# Adjusting the thickness of a film with (110) faces to reach a set density of states near the Fermi level in V2CN (P4/mmm)

The thickness of a film with (110) faces at which the density of states near the Fermi level of V2CN (P4/mmm) attains 0.792 states/eV per atom, within 0.020 states/eV per atom, was located by means of PBEsol calculations in Quantum ESPRESSO 7.5. Prior to these calculations, all structures were relaxed with PBE. Runs are available at 4.1, 6.2, 8.3 and 10.3 Å and at no other settings.

At 10.3 Å, the initial run gave a value of 0.704 states/eV per atom.
The result at the limiting setting was too low, which left a single direction open for the search. The value obtained with 8.3 Å was 0.804 states/eV per atom.
With 0.804 states/eV per atom at 8.3 Å, the target was met. In total, two runs were required.